At which biaxial strain in the (100) plane does the maximum atomic spin moment of NbV2MoO8 (Cmmm) reach 1.31 μB, within 0.01 μB? Calculations with PBE in VASP 6.6.1 answer this. Calculations can be done at -2, -1, 0, +1 and +2 % and at no other setting.

The first run, at 0 %, gives 1.41 μB.

The value is too high. Since a single run does not show the direction, a second one follows at -2 % and gives 1.31 μB.

This is within the tolerance, and the search ends.